The task is to find which of 8 crystals that contain indium has a band gap of 1.37 eV, within 0.04 eV. For this, the band gap of one candidate after another is calculated with r2SCAN, using VASP 6.6.1. A different method, PBE, had been used to relax the crystal structures before these calculations were made.

The following table lists the mean atomic mass of each candidate, which is already known.

| candidate | mean atomic mass (u) |
|---|---|
| AlGaIn2As4 (Pm) | 78.3 |
| AlIn3P4 (R3m) | 61.9 |
| YSc2InN4 (Cmmm) | 43.7 |
| Zn3GaInO6 (R3m) | 43.3 |
| GaInN2 (I-42d) | 53.1 |
| Al2GaIn2Sb5 (Cm) | 96.2 |
| Ga2InAsP2 (Imm2) | 65.2 |
| In2Ag3Ge2 (C2/m) | 99.8 |

Earlier results for crystals that contain indium show that those with a higher mean atomic mass mostly have a smaller band gap. This is used to guide the choice of the next candidate. First, In2Ag3Ge2 is calculated, and a value of 0.00 eV is found. This result is too low, so a crystal with a lower mean atomic mass is chosen next: Zn3GaInO6, whose mean atomic mass is 43.3 u. It gives 1.39 eV. This result lies within the tolerance, and the search among the crystals is stopped here after two runs.